Which share of Zn replaced by Mg gives Zn3CdSeS3 (R3m) the wanted density?

Here I looked for the share of Zn replaced by Mg that gives Zn3CdSeS3 (R3m) a density of 4.6 g/cm³, allowing a deviation of 0.1 g/cm³. All runs used r2SCAN+rVV10 in VASP. Keep in mind that we can only run the calculations at 0, 33.3, 66.7 and 100 %, so the answer has to be one of those settings.

The first run, at 66.7 %, gives 3.6 g/cm³. That is too low, and one run alone does not tell which way to go, so the second run is at 0 %. It gives 4.7 g/cm³. This result is within the tolerance, which ends the search.